We search for the pressure at which the density of TiN (rock salt) reaches 5.31 g/cm³ within 0.01 g/cm³, using RPBE calculations in VASP 6.6.1. The available settings are limited to 0, 1.5, 3 and 4.5 GPa.

The search begins at 0 GPa, which gives 5.24 g/cm³. We know that pressure raises the density. As the present value is too low, the search continues with 3 GPa and obtains 5.30 g/cm³. This value is within the tolerance, which ends the search.